The workflow calculates the effective electron mass of 8 crystals that contain zinc, one at a time. It stops when a result lies within 0.01 mₑ of 0.09 mₑ. The calculations use AM05 in VASP. For each candidate, the band gap is already known from earlier calculations. The table shows these values.

```
candidate          band gap (eV)
ZnGa2S4 (I-4)              2.424
ZnTe (wurtzite)            1.282
ZnTe (P6_422)              0.443
Mg2Zn3CdO6 (P31m)          1.288
MgZn3Cd2O6 (P31m)          0.718
Zn4Te2SeS (C2)             0.974
Zn3Te2Se (P3m1)            0.643
ZnO (wurtzite)             0.796
```

Among crystals that contain zinc, a larger band gap mostly goes with a larger effective electron mass. The search uses this to choose the next candidate.

1. The first calculation is for ZnTe (P6_422). The effective electron mass is 0.05 mₑ.
2. The target is higher than this result. The next choice is ZnO, whose band gap is larger, at 0.796 eV. It gives 0.15 mₑ.
3. A linear estimate from the last two results points to a band gap of about 0.584 eV. The closest remaining candidate is Zn3Te2Se, with 0.643 eV. Its result is 0.09 mₑ.

The calculation for Zn3Te2Se yields 0.09 mₑ, which satisfies the target. No further candidates are needed. The search used three runs.